Calculations at the PBE+D3(BJ) level in VASP 6.6.1 were used to locate the pressure at which AlB3N4 (Imm2) attains a lattice parameter a of 2.6382 Å, to within 0.0010 Å. Runs can be carried out only at 0, 2, 4, 6 and 8 GPa, with no intermediate settings.

The search starts at 2 GPa with a result of 2.6311 Å.

With the current value too low, the choice of the next setting follows from the fact that pressure usually shortens the lattice parameters. Accordingly, 0 GPa is calculated next and yields 2.6385 Å.

The value is within the tolerance, which ends the search.